# Matching a prescribed minimum direct gap within a set of crystals of three elements

To find which of 11 crystals of three elements reaches a minimum direct gap of 1.46 eV within 0.10 eV, the candidates are calculated one by one with PBEsol in the unnamed plane-wave code.

Earlier calculations give the formation energy of each candidate, as listed below.

<table>
<tr><th>candidate</th><th>structure</th><th>formation energy (eV/atom)</th></tr>
<tr><td>Ag2SiSe3</td><td>Cmc2_1</td><td>−0.2223</td></tr>
<tr><td>Cs4PdPt</td><td>R-3m</td><td>0.0787</td></tr>
<tr><td>Al3Ga2Sb5</td><td>C2</td><td>−0.1190</td></tr>
<tr><td>Cs2Ge2O3</td><td>R-3m</td><td>−1.4426</td></tr>
<tr><td>ZrTiO4</td><td>Pmc2_1</td><td>−3.1769</td></tr>
<tr><td>Sc3GaN4</td><td>R-3m</td><td>−1.5738</td></tr>
<tr><td>HfSnS4</td><td>P2_1/m</td><td>−0.8926</td></tr>
<tr><td>Mg4As2Se</td><td>P-6m2</td><td>−0.5789</td></tr>
<tr><td>LuScF6</td><td>P2/m</td><td>−3.9142</td></tr>
<tr><td>LiNbO3</td><td>R3c</td><td>−2.6298</td></tr>
<tr><td>WSiO5</td><td>I4mm</td><td>−2.2410</td></tr>
</table>

Earlier results for crystals of three elements show that those with a higher formation energy mostly have a smaller minimum direct gap. This guides the choice among the candidates.

A first calculation for WSiO5 yields 1.73 eV.

To bring the value down, the next candidate is Sc3GaN4, whose formation energy is higher at −1.5738 eV/atom. The result is 1.50 eV.

The tolerance is satisfied, which identifies this crystal as the one the search was looking for.